# Locating the biaxial strain in the (100) plane at which NbWN2Cl2 (Cm) attains a required mean nearest-neighbour distance

To identify the biaxial strain in the (100) plane giving a mean nearest-neighbour distance of 2.1948 Å (tolerance 0.0010 Å) for NbWN2Cl2 (Cm), we performed PBE+D3(BJ) calculations in VASP 6.6.1 at several settings. Runs are available at -2.4, -1.2, 0, +1.2 and +2.4 % and at no other settings.

Starting at −2.4 %, we obtain 2.1674 Å.

The value obtained so far is too low. Since stretching a crystal usually moves its atoms apart, the next run was made at −1.2 %, which gives 2.1751 Å.

The last two values, joined by a straight line, point to about +1.9 %. Since +2.4 % is the closest available setting, it was used next and gives 2.1953 Å.

As this falls within the tolerance, the search stops, having taken three runs in total.